Task: find the biaxial strain in the (010) plane at which the band gap of Si3Ge3N8 (C2) reaches 3.98 eV, within 0.02 eV. Calculations use HSE06@PBE in GPAW 26.7.0. The crystal structures were relaxed with PBE beforehand. The search is confined to -1, 0, +1 and +2 %, since runs are possible at these settings only.

The first run, at 0 %, gives 4.22 eV. The result lies above the target. A second run at -1 % is made to find the direction and yields 4.31 eV.

Fitting a straight line to the last two results puts the target near +2.7 %. A run at +2 %, the nearest available setting, yields 3.97 eV. This agrees with the target within tolerance, which ends the search.

Below is the complete list of runs, in the order in which they were performed.

```
strain (%)  band gap (eV)
0                    4.22
-1                   4.31
2                    3.97
```